# Finding the strain along [0001] under uniaxial stress at which LaLuO3 (P3m1) reaches a given volume per atom

In this exercise, the strain along [0001] under uniaxial stress is varied until the volume per atom of LaLuO3 (P3m1) equals 14.48 Å³ within 0.01 Å³. The values are calculated with PBEsol using CP2K. Runs may be carried out at -1, 0, +1 and +2 %, and at no other settings.

At 0 %, the initial run gives 14.41 Å³. Because stretching a crystal usually gives it more volume, a result that is too low tells us on which side of the current setting to look. The next run uses +1 % and yields 14.49 Å³. The result therefore meets the target within the tolerance. In total, two runs were needed. Interpolated between the runs, the setting for exactly 14.48 Å³ is about +0.88 %.